**Screening crystals that contain gallium by effective electron mass**

Target: an effective electron mass of 0.192 mₑ, within 0.020 mₑ. Candidates: 11 crystals that contain gallium. Each is calculated with PBE+D3 in CP2K, one at a time.

The minimum direct gap of each candidate is known from earlier calculations:

```
candidate   structure  minimum direct gap (eV)
Al2GaP2N        I-4m2                     0.38
Al3Ga4As6P      I-4m2                     0.92
GaS             P-6m2                     1.34
Ga4TeSe3         P3m1                     0.45
AlGaCu2O4        P2/m                     1.21
Ga6AsP5          P3m1                     1.13
Al6GaN7           R3m                     3.28
GaPO4             I-4                     4.89
AlGaInP3         P3m1                     0.84
CaGaGeH          P3m1                     0.85
AlGa2InSe6         Cm                     0.41
```

Earlier results for crystals that contain gallium show that those with a larger minimum direct gap mostly have a larger effective electron mass. This guides the choice.

The first candidate is Ga6AsP5. Its effective electron mass comes out at 0.101 mₑ. Too low. Next is GaS, whose minimum direct gap is larger at 1.34 eV. The result is 0.181 mₑ. This is the crystal sought. The search ends after two runs.